Matching a set density for InP (zinc blende) by varying the share of P replaced by Sb

Runs with r2SCAN in the unnamed code are used to determine the share of P replaced by Sb at which InP (zinc blende) has a density of 4.690 g/cm³, within 0.040 g/cm³. Calculations are available only at 0, 25, 50, 75 and 100 %.

A first run at 75 % yields 5.441 g/cm³. This lies above the target. To establish the direction, a second run is carried out at 50 %, which gives 5.252 g/cm³.

The last step went the right way but not far enough, so the next run is at 0 %. It gives 4.699 g/cm³. The result is within the tolerance, and no further runs are needed.